The change in volume per atom of point defects in crystals that contain niobium: a targeted search

Which of 11 point defects in crystals that contain niobium has a change in volume per atom of 1.330 %, within 0.100 %? We answer this by calculating one candidate at a time with r2SCAN+D3(BJ) in VASP.

For each candidate, the distance to the site's neighbours is known from previous calculations, as listed here.

```
candidate  crystal structure                      defect  mean distance to neighbours (Å)
NbWSe3S                 P3m1                    16.7% Bi                            2.992
NbMoSe4                P-6m2   W-doped, cell of 24 atoms                            2.540
NbSnS4                 P-3m1  Ga-doped, cell of 24 atoms                            2.448
NbMo3Se8               P-6m2  As-doped, cell of 36 atoms                            2.528
NbReW2S8                Pmm2  Ta-doped, cell of 24 atoms                            2.444
NbBr4                   C2/m                    12.5% Te                            2.668
NbW2MoS8               P-6m2                    3.12% Sb                            2.921
NbWSe4                 P-6m2                    6.25% Bi                            3.010
NbW3Se6S2               P3m1   P-doped, cell of 36 atoms                            2.402
NbW3SeS7                P3m1  As-doped, cell of 36 atoms                            2.614
NbWS4                  P-6m2  Re-doped, cell of 24 atoms                            2.396
```

The choice is guided by earlier results for point defects in crystals that contain niobium. In those, crystals with a larger distance to the site's neighbours mostly show a larger change in volume per atom.

We begin with NbWSe3S with 16.7% Bi. Result: 1.869 %. Too high. The next candidate should have a smaller distance to the site's neighbours, so we take NbBr4 with 12.5% Te, whose distance to the site's neighbours is 2.668 Å. Result: 3.243 %. The result for NbBr4 with 12.5% Te moved away from the target, against the rule of thumb. So the distance to the site's neighbours is not all that counts. We continue the search. We are above the target and go to a smaller distance to the site's neighbours: the calculation for Ta-doped NbReW2S8, with a distance to the site's neighbours of 2.444 Å, yields 1.408 %. This crystal is therefore the one we were looking for, and the search ends after three runs.